**Finding the share of Th replaced by Y that gives ThN (rock salt) a target mean nearest-neighbour distance**

Here we search for the share of Th replaced by Y that brings the mean nearest-neighbour distance of ThN (rock salt) to 2.55 Å within 0.01 Å, using LDA in VASP 6.6.1. The available settings are 0, 25, 50, 75 and 100 %, and no others can be used for a run.

The starting run at 75 % comes out at 2.46 Å. That is too low, and from a single run we cannot tell which way to go. A second run at 25 % gives 2.53 Å. Fitting a straight line through the last two results gives about 11 %. The next run is at 0 %, as close as we can get, and it gives 2.55 Å. With this, we are within the tolerance of the target, and no further runs are needed.